A screen of crystals that contain sulfur for a chosen maximum zone-centre phonon frequency without LO shift

We have 8 crystals that contain sulfur. We want one whose maximum zone-centre phonon frequency without LO shift is 400.7 cm⁻¹, give or take 4.0 cm⁻¹. The maximum zone-centre phonon frequency without LO shift comes from rev-vdW-DF2 calculations in Quantum ESPRESSO, one crystal after another. Each candidate's bulk modulus has been calculated before. The values are listed below.

```
candidate         bulk modulus (GPa)
In2SeS (R3m)                      26
GeS (Pnma)                        31
AlSiPS (P3m1)                     37
PtSnSe2S2 (Cm)                    37
TiPtSe2S2 (Cm)                    39
AlSnPS (P3m1)                     32
GaInS2 (Cm)                       33
ZrS2 (CdI2 type)                  36
```

Earlier results for crystals that contain sulfur show that a higher bulk modulus mostly goes with a higher maximum zone-centre phonon frequency without LO shift. This guides the choice. First candidate: PtSnSe2S2. Result: 300.8 cm⁻¹. Below the target. Next candidate: TiPtSe2S2, with a higher bulk modulus of 39 GPa. Result: 402.2 cm⁻¹. This is the crystal we wanted. It took two runs.